Question: which of 13 crystals of space group Pnma has a Debye temperature of 545 K, within 20 K? The Debye temperature is calculated with SevenNet-0 in SevenNet, one candidate at a time.

Table: volume per atom of the candidates, from earlier calculations.

```
candidate  volume per atom (Å³)
MgGeO3                      9.6
In2SiO5                    13.9
LiZnF3                     10.8
NaAgS                      23.8
ZnSiO3                      8.6
LiHgPO4                    12.6
CrHO2                       8.6
LiScO2                     12.0
Pd2Si                      14.6
LiZnPO4                    10.5
Ga2SiO5                    11.7
GaHO2                       8.5
ScHO2                      10.1
```

Trend for crystals of space group Pnma from earlier results: larger volume per atom, mostly lower Debye temperature. The search follows this trend.

1. LiHgPO4 is taken first. Result: 222 K.
2. Too low. Moving to a smaller volume per atom, GaHO2 (8.5 Å³) is calculated next and gives 611 K.
3. Linear estimate from the last two points: target at a volume per atom of about 9.2 Å³. Closest remaining candidate: MgGeO3, at 9.6 Å³. Result: 698 K.
4. With MgGeO3, the result moved away from the target instead of toward it. The volume per atom alone does not decide, and the search is continued. Since the result exceeds the target, the search turns to LiScO2, whose volume per atom is larger, at 12.0 Å³. Its result is 542 K.

This meets the target within the tolerance, and the search among the crystals ends here.